# Finding the biaxial strain in the (11-20) plane at which ScBO3 (R-3c) reaches a target volume per atom

For ScBO3 (R-3c), we look for the biaxial strain in the (11-20) plane that gives a volume per atom of 10.053 Å³ within 0.020 Å³. Each run is a calculation with CHGNet 0.3.0 in the chgnet package. Runs are available at -2, -1, 0, +1 and +2 % and at no other settings.

Starting at 0 %, the value comes out as 10.297 Å³. The value obtained so far is too high. Since stretching a crystal usually gives it more volume, the next run uses -1 %, which gives 10.177 Å³. The last two runs suggest, by a linear estimate, a setting of about -2.0 %. The closest one available is -2 %, and it yields 10.062 Å³. Since this is within the tolerance, the search is complete.